### Density of AlGaO3 (R-3) as a function of biaxial strain in the (0001) plane

Task: find the biaxial strain in the (0001) plane at which AlGaO3 (R-3) has a density of 5.30 g/cm³, give or take 0.01 g/cm³. Each run uses PET-MAD-S 1.6+D3(BJ) in UPET. Only a fixed set of settings is allowed: -1.6, -0.8, 0, +0.8 and +1.6 %.

To begin, we take 0 %. This yields 5.33 g/cm³. The current value is too high. It is known that stretching a crystal usually lowers its density. This points towards +1.6 %, which gives 5.22 g/cm³.

Fit a straight line to the last two points. It meets the target at about +0.44 %. So the next run is at +0.8 %, the nearest setting, and gives 5.28 g/cm³. Settings 0 % and +0.8 % sit next to each other. Their results lie either side of 5.30 g/cm³. Neither falls within the tolerance. The best available is +0.8 %, at 5.28 g/cm³. Drawing a line between the two results gives about +0.48 %.